For PbTiO3 (P4mm), the aim is to find the biaxial strain in the (001) plane at which the density comes to 7.678 g/cm³, within 0.010 g/cm³, using r2SCAN calculations in the unnamed plane-wave code. Only the settings -2, -1, 0, +1 and +2 % were available for the runs.

With 0 % as the first setting, the result is 7.600 g/cm³. One run does not reveal in which direction a higher value lies, so a second run is made at -2 %. The result is 7.528 g/cm³. Linear estimation from the last two runs gives about +2.2 %. Of the available settings, +2 % lies nearest, and it yields 7.755 g/cm³. Drawing a straight line through the last two results puts the target at about +0.6 %, so the next run is at +1 %, the nearest setting available. It gives 7.679 g/cm³. Since this result is close enough to the target of 7.678 g/cm³, the search ends.